Goal: find, among 12 films with (100) faces, a crystal whose ionisation energy is within 0.07 eV of 5.22 eV. The ionisation energy of each candidate is calculated separately with r2SCAN in the unnamed code. The candidates and their band gaps, as obtained in earlier calculations, are as follows.

```
candidate        crystal structure                    film  band gap (eV)
Y10S2O13(100)                    –  11 Å, S at the surface            2.7
Cd2SeS(100)                 P4/nmm                   4.0 Å            1.2
Pb7Se2S5(100)                 C2/m                   8.2 Å            1.4
BaZn2P2(100)                I4/mmm                   4.0 Å            1.6
SiGe2Sn(100)                Pmn2_1         6.2 Å, H-capped            1.6
Sc3Al2N5(100)                 C2/m                   6.9 Å            1.9
Li2ScInO4(100)               I-4m2                   8.5 Å            3.1
CdSO4(100)                  Pmn2_1                   6.5 Å            3.7
KLaTi2O6(100)                I-42m                  10.9 Å            2.8
Ga3As2P(100)                 I-4m2                   6.0 Å            0.5
ThSO(100)                   P4/nmm                   7.9 Å            2.6
Al2CuAsSe2(100)              I-4m2                   3.9 Å            1.2
```

The search draws on a trend seen earlier for films with (100) faces: a larger band gap mostly comes with a higher ionisation energy.

The search begins with Li2ScInO4(100), which gives 5.45 eV.

Too high. Next is KLaTi2O6(100), whose band gap is smaller at 2.8 eV. Result: 6.41 eV.

The result for KLaTi2O6(100) departs from the expected trend, which shows that the band gap is only a rough guide. The search proceeds. To bring the value down, SiGe2Sn(100) is chosen for its smaller band gap of 1.6 eV. It yields 4.82 eV.

The last two results, on a straight line, place the target near a band gap of 1.9 eV. We take Sc3Al2N5(100), the closest of the rest at 1.9 eV, and obtain 4.63 eV.

Contrary to the rule of thumb, Sc3Al2N5(100) lies further from the target than the previous candidate. The band gap evidently does not decide the outcome alone, and the search goes on. To bring the value up, ThSO(100) is chosen for its larger band gap of 2.6 eV. It yields 5.18 eV.

With this result the crystal in question is found, after five runs.